For BN (Fmm2), where does the density hit 2.16 g/cm³, to within 0.01 g/cm³, as we vary the biaxial strain in the (010) plane? We find out with rev-vdW-DF2 in Quantum ESPRESSO 7.5. We're limited here, because the only settings available for a run are -3, -1.5, 0, +1.5 and +3 %.

Our opening run at 0 % yields 2.29 g/cm³. What we have so far is too high. Physics helps here: stretching a crystal usually lowers its density. Following that, the next setting is +3 %, and it gives 2.16 g/cm³. That is close enough, and with two runs made the search is finished.